Among 13 crystals of space group P-3m1 that contain phosphorus, a crystal is sought with a density of 4.76 g/cm³, within a tolerance of 0.20 g/cm³. The density of each candidate is calculated in turn with SevenNet-l3i5, using SevenNet 0.13.0.

The following table lists the candidates together with their known mean atomic mass.

| candidate | mean atomic mass (u) |
|---|---|
| HfTiSbP | 95 |
| Cu3Bi2PS6 | 69 |
| Mg3P2 | 27 |
| Cu3P | 55 |
| Nb4BPS2 | 60 |
| SrMn2P2 | 52 |
| MnNiP2 | 44 |
| Au3Bi2PS6 | 103 |
| Li3Bi2PS6 | 55 |
| ReMoP2 | 86 |
| SrCa2P2 | 46 |
| HfCu2P2 | 74 |
| SrCd2P2 | 75 |

In earlier results for crystals of space group P-3m1 that contain phosphorus, the mean atomic mass and the density mostly rise together, those with a higher mean atomic mass having a higher density. This serves as a guide to the choice. The search begins with Mg3P2, whose density is calculated to be 2.29 g/cm³. This result is too low, so a crystal with a higher mean atomic mass is taken next: SrMn2P2, with a mean atomic mass of 52 u. It gives 4.69 g/cm³. This identifies the crystal sought, and the search concludes after two runs.